I am looking for a crystal among 11 crystals of space group R3m whose minimum optical phonon frequency is 181.92 cm⁻¹, give or take 3.00 cm⁻¹. Each candidate is calculated separately with PET-MAD-S 1.6 in UPET 0.3.1.

Earlier calculations give the bulk modulus for each candidate, as follows.

```
candidate    bulk modulus (GPa)
GaIn4As3P2                   61
AlIn6P7                      67
MgPbAsP                      47
TlSiP                        64
Al3GaInSb5                   48
Mg2Cd2HgSe5                  48
SrZrPt2Bi2                   65
ZrGe2N4                     199
B5P2N3                      239
InSiP                        70
InCuSe2                      55
```

I picked the candidate using earlier results for crystals of space group R3m, where the minimum optical phonon frequency is mostly higher when the bulk modulus is higher. Starting with Al3GaInSb5, I obtain a minimum optical phonon frequency of 30.83 cm⁻¹. Since the result is below the target, I picked a crystal with a higher bulk modulus: B5P2N3, at 239 GPa. It gives 182.49 cm⁻¹. The result meets the target value 181.92 cm⁻¹, so this is the crystal I was looking for.